The question is at which pressure the Fermi velocity of PdTe2 (CdI2 type) reaches 6.74 ×10⁵ m/s, within 0.04 ×10⁵ m/s. I answered it with PBE calculations in Elk. The only settings I can do runs at are 0, 1.5, 3 and 6 GPa.

My first run was at 0 GPa, which gives 6.35 ×10⁵ m/s. A run at one limit of the range gave a value that is too low. The search can only move inward from there. Next comes 1.5 GPa, with a result of 6.54 ×10⁵ m/s. A linear estimate from the last two runs gives roughly 3.1 GPa, so the next run was at 3 GPa, the closest I can do, with 6.75 ×10⁵ m/s. This is close enough to 6.74 ×10⁵ m/s, so no further runs were needed.